The question is at which thickness of a film with (11-20) faces the electron affinity of Mg2Hg2SeS3 (R3m) reaches 3.974 eV, within 0.050 eV. Calculations with r2SCAN in the unnamed code are used to answer it. Runs can be carried out at 4.2, 6.3, 8.4 and 10.5 Å, and at no other setting.

Starting at 4.2 Å, the calculation returns 3.431 eV. The first run used an extreme setting, and its value was too low. Only settings on one side therefore remain. The next run uses 8.4 Å. It gives 4.258 eV. Since the target falls between the values at 4.2 Å and 8.4 Å, the next setting is 6.3 Å. The result is 3.988 eV. With this value the target is reached within the tolerance. The search is complete.